The task is to identify which of 10 indium-doped crystals that contain phosphorus has a maximum gap near the Fermi level of 0.907 eV, within 0.040 eV. The maximum gap near the Fermi level is calculated for one candidate at a time with PBEsol in VASP.

For each candidate, the distance to the site's neighbours is already known from previous calculations and is listed below.

```
candidate	crystal structure	defect	mean distance to neighbours (Å)
Ga6As5P	P3m1	In-doped, cell of 36 atoms	2.56
Al2Ga3As2P3	R3m	In-doped, cell of 30 atoms	2.57
CdP2	I4_122	In-doped, cell of 24 atoms	2.66
Li4Zn4As3P	P-43m	In-doped, cell of 24 atoms	2.66
Ga7As3P4	R3	In-doped, cell of 28 atoms	2.55
Al5As4P	R3m	In-doped, cell of 30 atoms	2.60
Al2AsP	P3m1	In-doped, cell of 36 atoms	2.56
AlGa3P4	Pmm2	In-doped, cell of 32 atoms	2.50
AlP	zinc blende	In-doped, cell of 32 atoms	2.52
Al3Ga3As4P2	P3m1	In-doped, cell of 36 atoms	2.57
```

Within indium-doped crystals that contain phosphorus, earlier results show a smaller maximum gap near the Fermi level for most of those with a larger distance to the site's neighbours. This serves as a guide in choosing among the candidates.

Starting with In-doped AlGa3P4, the calculation yields a maximum gap near the Fermi level of 1.476 eV.

The result lies above the target, so In-doped Al3Ga3As4P2 is taken next because of its larger distance to the site's neighbours of 2.57 Å. It gives 0.924 eV.

This crystal matches the target of 0.907 eV within the tolerance. The search ends after two runs.